In this section, the strain along [001] under uniaxial stress was sought at which the minimum direct gap of ScGaO3 (Pnma) reached 5.751 eV to within 0.010 eV. The runs were made with r2SCANh in VASP. Relaxation of the crystal structures had been carried out earlier, with PBE. Calculations could be performed at -1.5, -0.75, 0, +0.75 and +1.5 %, and at these settings alone.

Starting at 0 %, the calculation gave 5.667 eV. The value was too low. Since one run alone did not indicate the direction, a second one followed at −1.5 %, giving 5.757 eV. Since the value was within the tolerance, the search concluded, having required two runs in all.